At which biaxial strain in the (001) plane does the mean nearest-neighbour distance of BAs (zinc blende) reach 2.073 Å, within 0.001 Å? You answer this with PBEsol calculations in Quantum ESPRESSO 7.5. Only the settings 0, +0.75, +1.5 and +2.25 % are available for runs.

The first run, at 0 %, gives 2.065 Å. So far the result is too low. We know that stretching a crystal usually moves its atoms apart. This tells us which side to search, and the next run uses +0.75 %, which gives 2.073 Å. That meets the target within the tolerance. The search ends here, after two runs.